The question for this entry: which of 8 crystals of space group P4_2/mnm has an elastic constant C33 of 454 GPa, within 20 GPa? We calculate the elastic constant C33 with PBEsol in Quantum ESPRESSO, one candidate at a time. Earlier calculations give the volume per atom for each candidate, as listed below.

```json
[
  {"candidate": "CdO", "volume per atom (Å³)": 16.96},
  {"candidate": "ZnO", "volume per atom (Å³)": 12.33},
  {"candidate": "SiO2", "volume per atom (Å³)": 7.86},
  {"candidate": "TiO2", "volume per atom (Å³)": 10.34},
  {"candidate": "MgSe", "volume per atom (Å³)": 27.29},
  {"candidate": "MgS", "volume per atom (Å³)": 23.51},
  {"candidate": "SnO2", "volume per atom (Å³)": 12.24},
  {"candidate": "MgP2O6", "volume per atom (Å³)": 8.05}
]
```

Earlier results for crystals of space group P4_2/mnm show that those with a larger volume per atom mostly have a lower elastic constant C33. We use this to guide the choice among the candidates.

For SiO2, the first candidate, the elastic constant C33 is 701 GPa. Above target, so we go to ZnO, whose volume per atom is larger at 12.33 Å³. Result: 230 GPa. The linear estimate says a volume per atom of about 10.20 Å³. We pick TiO2, whose volume per atom of 10.34 Å³ is the closest available, and obtain 497 GPa. A straight line through the last two results puts the target at a volume per atom of about 10.66 Å³. Of the candidates left, SnO2 comes nearest (12.24 Å³), and it gives 406 GPa. No crystal was found in this search. The rule we followed, read together with the values calculated so far, puts the volume per atom of the wanted crystal between 10.34 Å³ and 12.24 Å³. We have no untried candidate in that interval, so the search stops. Of everything computed, TiO2 came nearest, with 497 GPa.